We search 10 crystals that contain oxygen for one with a maximum zone-centre phonon frequency without LO shift of 470 cm⁻¹, allowing 20 cm⁻¹ either way. Each candidate is calculated on its own, with MACE-MPA-0 in MACE. Each candidate's mean nearest-neighbour distance is known from earlier calculations, as shown in this table:

```
candidate     structure  mean nearest-neighbour distance (Å)
Li3AlGa2O6        P-31m                                 2.02
TiGe2O6            C222                                 1.76
Li2La2Si3O10     I4/mmm                                 1.86
MgCo4O5             R3m                                 2.00
HfCd2SnO6        P4/mmm                                 2.17
ScNbSi2O8         I-4m2                                 1.72
NbRuO4             Cmmm                                 2.03
Y2TaNbO8           Immm                                 2.04
MgNi2O4          spinel                                 1.98
SrPbBi4O8          Amm2                                 2.33
```

We can use a trend seen in earlier results for crystals that contain oxygen. Those with a larger mean nearest-neighbour distance mostly have a lower maximum zone-centre phonon frequency without LO shift, which tells us where to look.

1. Our first candidate, TiGe2O6, gives 914 cm⁻¹.
2. That is too high, so next we try a crystal with a larger mean nearest-neighbour distance: HfCd2SnO6, whose mean nearest-neighbour distance is 2.17 Å. It gives 779 cm⁻¹.
3. Since the result is too high, the next candidate should have a larger mean nearest-neighbour distance. We take SrPbBi4O8 (2.33 Å) and get 483 cm⁻¹.

We have found our crystal, so the search is finished.